## Target density for Zn3Pt3Sn2 (P-6m2): scan of biaxial strain in the (0001) plane

The density of Zn3Pt3Sn2 (P-6m2) is to reach 12.224 g/cm³ within 0.020 g/cm³. The biaxial strain in the (0001) plane needed is found by calculations with PET-OMat-S in UPET. Calculations can be run at -1.5, 0, +1.5 and +3 % and at no other settings.

Starting at +3 %, the result is 11.927 g/cm³. Current value: too low. Because stretching a crystal usually lowers its density, the search moves to 0 % and obtains 12.221 g/cm³. That matches 12.224 g/cm³ within tolerance, and the search stops here, after two runs.